For EuTe (rock salt), we searched for the biaxial strain in the (001) plane at which the density equals 6.85 g/cm³ to within 0.02 g/cm³, using PET-OMat-S as implemented in UPET 0.3.1. Only the settings -3, -2, -1 and 0 % are accessible in these calculations.

The first run, at -1 %, gives 6.72 g/cm³. At this point the value is too low. It is known that stretching a crystal usually lowers its density. Following this, we chose -2 %, which gives 6.85 g/cm³. This is within the tolerance, so the search is complete.